Finding the pressure at which AlB7N8 (P-6m2) reaches a given band gap

We want to find the pressure that brings the band gap of AlB7N8 (P-6m2) to 3.41 eV, with a tolerance of 0.04 eV, using HSE06@PBE calculations in GPAW. We start from structures that had already been relaxed with PBE+D3(BJ). Runs are available only at 0, 1.5, 3 and 6 GPa, and no intermediate settings may be used.

A first calculation at 0 GPa yields 4.17 eV. The first run sat at the very edge of the available settings, and its value came out too high. That leaves only one direction in which to move, so the next run uses 3 GPa. The result is 3.70 eV. A straight line through the last two runs reaches the target at about 4.9 GPa. The nearest available setting is 6 GPa, and it gives 3.40 eV. The result is within the tolerance of the target, so we stop here, having made three runs.